Calculations with PBEsol, run in VASP, are used here to find the biaxial strain in its plane that brings the electron affinity of Bi3SbTe6 (single layer) to 4.856 eV within 0.050 eV. Not every setting is open to calculation. Runs can be carried out at -3, -1.5, 0, +1.5 and +3 % only.

The search opens at 0 %, with a result of 4.401 eV. Too low, then. To learn which way the value moves, a second calculation at +3 % follows, and it yields 4.842 eV. That meets the target within the tolerance, so no further runs are needed.